# Determination of the pressure that yields a prescribed density in Ce (fcc)

A sequence of runs with r2SCAN in the unnamed plane-wave code is carried out to identify the pressure at which the density of Ce (fcc) equals 10.68 g/cm³ within 0.10 g/cm³. The settings considered here are restricted to -2, -1, 0, 0.3, 0.7, 1.5, 3, 5, 7.5 and 10 GPa.

At 0 GPa, a value of 9.17 g/cm³ is obtained. It is known that pressure raises the density. With the current value too low, the calculation was therefore repeated at 0.3 GPa, which yielded 9.23 g/cm³. A straight line through the last two runs reaches the target at about 7.55 GPa. The nearest available setting, 7.5 GPa, gives 10.41 g/cm³. A linear estimate from the last two runs places the target near 9.15 GPa. The closest setting available is 10 GPa, and it yields 10.74 g/cm³. This lies within the tolerance, and the search was concluded after four runs.